# Selecting from crystals of space group R-3m that contain nitrogen by their elastic constants C44

The task is to find, among 14 crystals of space group R-3m that contain nitrogen, one whose elastic constant C44 is 88.93 GPa within 4.00 GPa. Candidates are calculated one by one with MACE-MPA-0, using MACE.

Values of the formation energy, known from earlier calculations, are available for all candidates and are gathered below.

```
candidate   formation energy (eV/atom)
ScAl2CNO                        -1.697
Sc4VN5                          -1.771
Hf4NbN5                         -1.667
Zr2TiMo2N5                      -1.104
GaBiN2                           0.485
ZrTaNb2N4                       -1.146
MgTl2N2                          0.260
HfTaNb2N4                       -1.183
Sc3In2N5                        -1.045
TiTaNb2N4                       -1.175
GaIn4N5                          0.222
Sc5Al2N7                        -1.712
ZrMoN2                          -0.900
YGaN2                           -0.787
```

Previous results for crystals of space group R-3m that contain nitrogen indicate that a higher formation energy mostly comes with a lower elastic constant C44. Candidates are chosen with this in mind. The first candidate is GaBiN2, whose elastic constant C44 comes out at 54.27 GPa. The result lies below the target. The next candidate therefore has a lower formation energy, namely GaIn4N5 at 0.222 eV/atom, and gives 88.34 GPa. Here the target of 88.93 GPa is met, and the crystal in question has been found after two runs.